This search examines 16 films with (11-20) faces for an electron affinity of 4.729 eV, with a tolerance of 0.080 eV. Each candidate is calculated individually with r2SCAN+D3(BJ), using VASP 6.6.1. Structural relaxation was carried out beforehand with a different method, PBEsol. The band gap of each candidate is known from earlier calculations and is listed below.

| candidate | crystal structure | film | band gap (eV) |
|---|---|---|---|
| Al3As2P(11-20) | P3m1 | 7.9 Å | 1.5 |
| Mg3Te2S(11-20) | P-3m1 | 10.0 Å | 1.0 |
| Al3GaSb4(11-20) | R3m | 4.4 Å | 1.6 |
| InCuO2(11-20) | P6_3/mmc | 5.0 Å | 0.5 |
| GaInSb2(11-20) | P3m1 | 8.9 Å | 1.1 |
| CdO(11-20) | wurtzite | 7.3 Å | 1.0 |
| Na2Li2TeSe(11-20) | R3m | 9.4 Å | 2.8 |
| NaBiS2(11-20) | R-3m | 8.0 Å | 2.1 |
| ZnHg4Se5(11-20) | R3m | 8.5 Å | 1.0 |
| Zn2TeS(11-20) | P3m1 | 8.1 Å | 2.5 |
| CdHgTeS(11-20) | P3m1 | 8.7 Å | 1.4 |
| MgSnN2(11-20) | R3m | 5.1 Å | 0.3 |
| Si2PbC3(11-20) | P3m1 | 9.9 Å | 0.6 |
| Cd2HgSeS2(11-20) | P3m1 | 8.4 Å | 1.6 |
| Al4C3(11-20) | R-3m | 8.3 Å | 1.2 |
| CdSe(11-20) | wurtzite | 10.8 Å | 1.9 |

Earlier results for films with (11-20) faces show that those with a larger band gap mostly have a smaller electron affinity. This guides the choice of candidates.

For Si2PbC3(11-20), the first candidate, the electron affinity comes out as 3.774 eV. The value is below the target. A smaller band gap is therefore sought, and MgSnN2(11-20) (0.3 eV) is calculated next, giving 4.771 eV. The search among the crystals is therefore complete, with this crystal meeting the target of 4.729 eV.